### Finding the right biaxial strain in the (001) plane for the density of Hf2TaNbGe4 (Pmmm)

Which biaxial strain in the (001) plane puts the density of Hf2TaNbGe4 (Pmmm) at 11.04 g/cm³, allowing 0.02 g/cm³ either way? Runs with PET-MAD-S 1.6 in UPET 0.3.1 provide the answer. The calculations could be run only at -1.2, 0, +1.2 and +2.4 %.

The search begins at 0 %, which gives 10.89 g/cm³.

So far the value is too low. Physics tells us that stretching a crystal usually lowers its density. That points the search toward −1.2 %. The run there gives 11.03 g/cm³.

This meets the target closely enough, and the search ends.